**Finding the share of Mg replaced by Sn that gives Mg2SiGeN4 (Pc) a set band gap**

Using PBE0@PBE in GPAW, we searched for the share of Mg replaced by Sn giving a band gap of 5.14 eV for Mg2SiGeN4 (Pc), to within 0.20 eV. All structures had first been relaxed with PBE. Runs were possible only at 0, 25, 50, 75 and 100 %.

We started at 100 %, which gave 1.95 eV. With the first run at one end of the range and its value too low, the remaining settings all lay on one side. We ran 75 % next and obtained 2.29 eV.

The last step went the right way but not far enough, so the next run was at 25 %. It gave 3.35 eV. The direction was right but the step too small, so we tried 0 %. This gave 5.28 eV. That result lay close enough to the target of 5.14 eV, so no further runs were made.